# Finding the thickness of a film with (010) faces at which Ba3P4 (Fdd2) has a given electron affinity

Find the thickness of a film with (010) faces for which the electron affinity of Ba3P4 (Fdd2) equals 2.168 eV, within 0.030 eV. The calculations use PBE and run in the unnamed plane-wave code. The allowed settings are 4.6, 9.2, 13.8 and 18.3 Å. We cannot run a calculation at any other setting.

First, a run at 13.8 Å. This gives 2.323 eV. The value exceeds the target. A second point is needed to see the trend. At 9.2 Å we get 2.163 eV. The target of 2.168 eV is reached within the tolerance. The search ends after two runs.